### Which strain along [010] under uniaxial stress gives Ti2CN (Pmmn) the right volume per atom

So, for Ti2CN (Pmmn): which strain along [010] under uniaxial stress brings its volume per atom to 9.56 Å³, to within 0.01 Å³? We'll work it out with GFN1-xTB, using tblite. We can only run it at -0.8, 0, +0.8 and +1.6 %, so those are the settings to pick from.

Starting at 0 %, we get 9.53 Å³.

The value so far is too low, and we know that stretching a crystal usually gives it more volume. That points us to +0.8 %, which gives 9.56 Å³.

So we're within the tolerance, and that ends the search.